**A crystal with a set defect formation energy among lithium vacancies**

Which of 14 lithium vacancies has a defect formation energy of 6.5 eV, within 0.2 eV? Defect formation energy is calculated one candidate at a time with PBE in VASP 6.6.1. Earlier calculations give the outward shift of the neighbours of each candidate:

```json
[
  {"candidate": "Na2LiF3", "crystal structure": "P-3m1", "defect": "Li vacancy, cell of 23 atoms", "mean outward shift of neighbours (Å)": 0.152},
  {"candidate": "LiAl2Ni", "crystal structure": "Heusler", "defect": "Li vacancy, cell of 31 atoms", "mean outward shift of neighbours (Å)": -0.108},
  {"candidate": "Li2LaAl", "crystal structure": "Heusler", "defect": "Li vacancy, cell of 31 atoms", "mean outward shift of neighbours (Å)": -0.056},
  {"candidate": "Li2ZrN2", "crystal structure": "P-3m1", "defect": "Li vacancy, cell of 44 atoms", "mean outward shift of neighbours (Å)": -0.080},
  {"candidate": "LiPt", "crystal structure": "CsCl type", "defect": "Li vacancy, cell of 31 atoms", "mean outward shift of neighbours (Å)": -0.073},
  {"candidate": "NaLiO", "crystal structure": "P6_3/mmc", "defect": "Li vacancy, cell of 23 atoms", "mean outward shift of neighbours (Å)": 0.130},
  {"candidate": "Li2PtOsO6", "crystal structure": "R-3", "defect": "Li vacancy, cell of 39 atoms", "mean outward shift of neighbours (Å)": 0.035},
  {"candidate": "LiMgSb", "crystal structure": "half-Heusler", "defect": "Li vacancy, cell of 47 atoms", "mean outward shift of neighbours (Å)": -0.253},
  {"candidate": "LiNbO3", "crystal structure": "R3c", "defect": "Li vacancy, cell of 39 atoms", "mean outward shift of neighbours (Å)": 0.114},
  {"candidate": "LiPd2Sb", "crystal structure": "Heusler", "defect": "Li vacancy, cell of 31 atoms", "mean outward shift of neighbours (Å)": -0.007},
  {"candidate": "Li2NbMn3O8", "crystal structure": "C2/m", "defect": "Li vacancy, cell of 27 atoms", "mean outward shift of neighbours (Å)": 0.051},
  {"candidate": "LiHg", "crystal structure": "CsCl type", "defect": "Li vacancy, cell of 31 atoms", "mean outward shift of neighbours (Å)": -0.068},
  {"candidate": "LiTaO3", "crystal structure": "R-3", "defect": "Li vacancy, cell of 39 atoms", "mean outward shift of neighbours (Å)": 0.090},
  {"candidate": "LiIn2Pt", "crystal structure": "Heusler", "defect": "Li vacancy, cell of 31 atoms", "mean outward shift of neighbours (Å)": -0.089}
]
```

Earlier results for lithium vacancies show that those with a larger outward shift of the neighbours mostly have a higher defect formation energy. This guides the choice.

Start with the Li vacancy in LiPt. Its defect formation energy is 1.0 eV.

The value lies below the target, and a candidate with a larger outward shift of the neighbours is taken: the Li vacancy in Na2LiF3 (0.152 Å), which gives 6.5 eV.

It is within tolerance, so this is the crystal sought.